Locating a crystal of required minimum optical phonon frequency among crystals of space group P3m1

Problem: from 10 crystals of space group P3m1, find a crystal with a minimum optical phonon frequency of 43.3 cm⁻¹ (tolerance 3.0 cm⁻¹). The minimum optical phonon frequency is computed with r2SCAN in VASP for one candidate at a time.

Earlier calculations have already determined the volume per atom of each candidate. These values are listed here.

```
candidate  volume per atom (Å³)
TaGe2B                     17.1
NbGe2B                     17.2
YScInN3                    12.9
Al2InBP4                   19.5
TaSn2B                     20.9
HfTaC                      14.9
Mg4TeS3                    25.1
Mg2TeS                     27.7
Si3Ge2Sn                   23.2
TaSi2B                     13.7
```

For crystals of space group P3m1, earlier results suggest that a larger volume per atom usually comes with a lower minimum optical phonon frequency, so the choice follows that trend. For TaGe2B, chosen first, the result is 116.0 cm⁻¹. The result is above the target. The next candidate should have a larger volume per atom, and Mg4TeS3 (volume per atom 25.1 Å³) gives 42.2 cm⁻¹. This matches the target of 43.3 cm⁻¹ within the tolerance. The crystal sought has been found.